For Cd6SeS5 (Cm), runs with r2SCAN in VASP search for the share of S replaced by Te that brings the lattice parameter b to 4.23 Å, within 0.02 Å. Sampling is restricted to 0, 20, 60, 80 and 100 %, with nothing in between.

At 0 %, the first run gives 4.20 Å. Too low: that was the outcome of the first run, made at the end of the available range. With the search now confined to one side, 20 % is tried next and gives 4.28 Å. Neither 0 % nor 20 % hits the target of 4.23 Å within the tolerance, although the two neighbouring settings bracket it. With 4.20 Å, 0 % comes closest. On a straight line between their results, the target falls at about 8 %.